Using MACE-MPA-0 in MACE, we look for the shear strain between [010] and [100] that brings the mean nearest-neighbour distance of CoGe (C2/m) to 2.3931 Å, within 0.0010 Å. The runs are restricted to 0, +1.5, +3 and +4.5 %. No other settings can be used.

Starting at +4.5 %, the result is 2.3642 Å. The first run used the setting at one end of the range, and its value came out too low. That leaves only the settings on one side, so +1.5 % is tried next. It gives 2.3835 Å.

The linear estimate based on the last two results is about 0.0 %, so the next run is at 0 %, the nearest available setting. It gives 2.3931 Å. That is within the tolerance, and the search is complete.